The question is at which share of Ir replaced by Cu the lattice parameter a of Ir (fcc) reaches 3.6350 Å, within 0.0100 Å. Calculations with PET-OMAD-S in UPET 0.3.1 answer it. The permitted settings are 0, 25, 50, 75 and 100 %. Runs at other settings are not possible.

Starting at 100 % gives a value of 3.5641 Å.

The first setting tried was the outermost one available. The value it produced was too low. Only one direction is left open. The next run uses 75 % and returns 3.6415 Å.

This is close enough to the target. No further runs are needed.

Interpolation between the runs puts exactly 3.6350 Å at about 77.1 %.